**Picking a crystal by electron affinity among films with (11-20) faces**

The goal is an electron affinity of 3.0 eV, within 0.1 eV. There are 10 films with (11-20) faces to choose from, and each is calculated with r2SCAN in GPAW only when needed. For each candidate, the band gap was obtained in earlier calculations. The values are collected here.

| candidate | crystal structure | film | band gap (eV) |
|---|---|---|---|
| SrAlSnH(11-20) | P3m1 | 8.9 Å | 0.58 |
| Cd2TeSe(11-20) | P3m1 | 6.7 Å | 2.08 |
| Si2Ge2SnC(11-20) | P3m1 | 7.6 Å | 0.16 |
| AlGa2As3(11-20) | P3m1 | 8.0 Å | 1.40 |
| CdPbTeS(11-20) | R3m | 6.3 Å | 2.17 |
| SiSn(11-20) | wurtzite | 6.3 Å, H-capped | 2.24 |
| Li2HCl(11-20) | R-3m | 11.6 Å | 4.23 |
| GaAlAs2(11-20) | R3m | 4.0 Å | 2.11 |
| SrZn2N2(11-20) | P-3m1 | 3.6 Å | 0.66 |
| CaAgAs(11-20) | P6_3/mmc | 6.6 Å | 0.34 |

To pick the next candidate, we use a trend seen in earlier results for films with (11-20) faces: a larger band gap mostly comes with a smaller electron affinity.

First, GaAlAs2(11-20) is calculated, giving 3.6 eV.

Too high. A larger band gap is needed, so SiSn(11-20) (2.24 eV) is next, giving 3.0 eV.

This crystal matches the target of 3.0 eV within the tolerance, so it is the one we were looking for.